# Required pressure for a given volume per atom of Pd2Ge (P6_3/mmc)

I need the pressure at which Pd2Ge (P6_3/mmc) has a volume per atom of 14.066 Å³, with a tolerance of 0.040 Å³. To find it I ran PBEsol calculations in Quantum ESPRESSO at several settings. The settings open to me are 0, 2.5, 5, 7.5 and 10 GPa. Nothing in between can be run.

At 0 GPa the result is 14.634 Å³. Status: the value is too high. From physics, pressure lowers the volume per atom. I therefore ran 5 GPa next, which returned 14.255 Å³. A straight line through the last two runs reaches the target at about 7.5 GPa. The nearest available setting is 7.5 GPa, which gives 14.087 Å³. That meets the target within tolerance. I ended the search after three runs.

For reference, I have collected all runs in the table that follows, in the order in which they were made.

| pressure (GPa) | volume per atom (Å³) |
|---|---|
| 0 | 14.634 |
| 5 | 14.255 |
| 7.5 | 14.087 |